We set out to find which pressure gives AlGa5Sb6 (P3m1) a lattice parameter a of 4.2662 Å, within 0.0060 Å, by calculating with PBE in VASP. The calculations can only be run at a fixed set of settings, however: 0, 1.5, 3, 4.5 and 6 GPa.

A first calculation at 1.5 GPa comes out at 4.3548 Å. So far the value is too high. Since pressure usually shortens the lattice parameters, the next setting to try is 4.5 GPa, which gives 4.2829 Å. Since the last step helped but did not reach the target, the following run is further along, at 6 GPa, with a result of 4.2525 Å. No available setting hits the target. The neighbouring settings 4.5 GPa and 6 GPa bracket 4.2662 Å, yet both miss it by more than the tolerance allows. The nearest result comes from 6 GPa, with 4.2525 Å. Interpolating linearly between them puts the target at roughly 5.3 GPa.